We determine the strain along [0001] under uniaxial stress at which the volume per atom of SiC (R3m) reaches 10.079 Å³ within 0.020 Å³, using Tersoff calculations in LAMMPS 22 Jul 2025. We considered exclusively the values 0, +1.2, +2.4 and +3.6 %.

At +3.6 %, the initial calculation yields 10.394 Å³. Because stretching a crystal usually gives it more volume, a result that is too high points to +1.2 % as the next setting. This run gives 10.186 Å³. Linear estimation from the last two points suggests about 0.0 %, so 0 % is run next, yielding 10.085 Å³. The search ends at 0 % with 10.085 Å³, after three runs.